**Dependence of the minimum direct gap of AlGa2N3 (P3m1) on strain along [11-20] under uniaxial stress**

The aim is to find the strain along [11-20] under uniaxial stress at which the minimum direct gap of AlGa2N3 (P3m1) reaches 2.27 eV, within 0.01 eV. Calculations with PBEsol in VASP are used to answer this. Calculations are available only at -3, -2, -1 and 0 %, so the question can be answered only for these settings.

The first run, at 0 %, gives 2.34 eV.

Because the opening run at the extreme end of the range already produced a value above the target, the search could move in one direction only. At -1 % the result was 2.31 eV.

Drawing a straight line through the two most recent results puts the target near -2.3 %. The closest setting that can be used, -2 %, yields 2.27 eV.

With this value inside the tolerance, no further runs are needed.